Which pressure gives CO2 (rutile) the wanted lattice parameter c

At what pressure does the lattice parameter c of CO2 (rutile) reach 4.71 Å, within 0.01 Å? Calculations with SevenNet-l3i5+D3(BJ) in SevenNet answer the question. The calculations could be run only at 0, 1, 2 and 4 GPa.

The search begins at 0 GPa, which gives 4.73 Å. The result is too high. Basic physics says that pressure usually shortens the lattice parameters. This makes 1 GPa the sensible next setting. It returns 4.71 Å. This meets the target closely enough, and the search ends.